Among 16 crystals that contain titanium, we look for one with a volume per atom of 27.3 Å³, within 0.7 Å³. The volume per atom is calculated for one candidate at a time with PBEsol in GPAW.

We already know the mean atomic mass of all candidates. The table lists it.

<table>
<tr><th>candidate</th><th>mean atomic mass (u)</th></tr>
<tr><td>ZrTi2N3 (P-3m1)</td><td>38.16</td></tr>
<tr><td>TiAl (Pmmm)</td><td>37.42</td></tr>
<tr><td>TiVSi2Ge2 (C2)</td><td>50.04</td></tr>
<tr><td>TiSn2O6 (C222)</td><td>42.36</td></tr>
<tr><td>La3TiAl2O9 (Cmmm)</td><td>44.17</td></tr>
<tr><td>Ti2V2PdSi3 (Pmmm)</td><td>48.54</td></tr>
<tr><td>Ti3SnTe8 (P-4)</td><td>106.93</td></tr>
<tr><td>TiSnPb2O6 (P4/mmm)</td><td>67.70</td></tr>
<tr><td>Ti2CN (P4/mmm)</td><td>30.44</td></tr>
<tr><td>TiRuCN (P6_3mc)</td><td>43.74</td></tr>
<tr><td>ScTiC2 (R-3m)</td><td>29.21</td></tr>
<tr><td>TiSn3Te4S4 (C2/m)</td><td>86.89</td></tr>
<tr><td>Zr2TiMoSi8 (P2)</td><td>45.91</td></tr>
<tr><td>Ti3Co3Si2Sn (P-62m)</td><td>55.03</td></tr>
<tr><td>Ti3Ga (P6_3/mmc)</td><td>53.33</td></tr>
<tr><td>Ti2PbC (P6_3/mmc)</td><td>78.74</td></tr>
</table>

Previous results for crystals that contain titanium point to a pattern. Those with a higher mean atomic mass tend to have a larger volume per atom, and this pattern steers the search.

The first candidate is TiSnPb2O6, whose volume per atom comes out at 12.8 Å³. The result is below the target. Turning to a crystal with a higher mean atomic mass, we pick Ti3SnTe8 (106.93 u) and get 27.3 Å³. With this, the target of 27.3 Å³ is met within the tolerance, and the search among the crystals is over.